### Finding the biaxial strain in the (001) plane that gives Li (bcc) a set strain normal to the plane

We calculate the strain normal to the plane of Li (bcc) with PET-OMAD-S in UPET at several values of the biaxial strain in the (001) plane until it equals 3.63 % within 0.30 %. Runs are possible only at -1.6, -0.8, +0.8 and +1.6 %.

Start at +0.8 %, which gives −1.48 %. The value is too low. Since a crystal that is stretched in a plane usually gets thinner across it, the next setting is −0.8 %, which gives 1.60 %. A straight line through the last two runs reaches the target near −1.85 %. The nearest available setting, −1.6 %, gives 3.43 %. This matches 3.63 % within the tolerance. The search ends after three runs.